A search of crystals of space group Cm that contain phosphorus for a given density

Goal: a density of 4.509 g/cm³, within 0.070 g/cm³, among 12 crystals of space group Cm that contain phosphorus. Candidates are run singly with AM05 in SIESTA.

Mean atomic mass is already known for each candidate:

```
candidate,mean atomic mass (u)
AlGa2P3,43
In5As4P,90
Ga2In6SbAsP6,76
Al3GaP4,34
Ga2SbP,73
Ti2Tl2AsPSe10,88
AlGa3Sb3P,79
In8SbAsP6,81
Bi3P,164
GaIn2AsP2,73
Ga8SbAsP6,59
Ga2AsP,61
```

Earlier results for crystals of space group Cm that contain phosphorus mostly pair a higher mean atomic mass with a higher density. The next candidate is chosen on that basis.

The first candidate is AlGa3Sb3P, with a density of 4.885 g/cm³.

The result is above target. Next is Ga2SbP, with a lower mean atomic mass of 73 u, giving 4.931 g/cm³.

For Ga2SbP, the result departs from the target despite its mean atomic mass. The search goes on. Ga2AsP follows, chosen for its lower mean atomic mass of 61 u. Result: 4.655 g/cm³.

From a straight line through the last two points, the target lies at a mean atomic mass of roughly 55 u. Ga8SbAsP6, with 59 u, comes closest and gives 4.463 g/cm³.

The target is met within the tolerance, and this crystal ends the search.